## Determination of the thickness of a film with (100) faces at which TaNbN2 (Imm2) reaches a specified work function

This entry records the search for the thickness of a film with (100) faces at which the work function of TaNbN2 (Imm2) reaches 4.43 eV, within 0.01 eV. Each run is a rev-vdW-DF2 calculation performed in CP2K 2026.2. The calculations start from structures that had already been relaxed at the PBEsol level. Calculations are available only at the following settings: 4.4, 5.9, 7.3 and 8.8 Å.

The initial setting is 4.4 Å, and the corresponding result is 4.24 eV.
At the extreme setting used first, the value was too low. This leaves only the settings on one side to be tried. The run at 5.9 Å gives 4.43 eV.
The deviation from the target is within the tolerance, and the search stops here.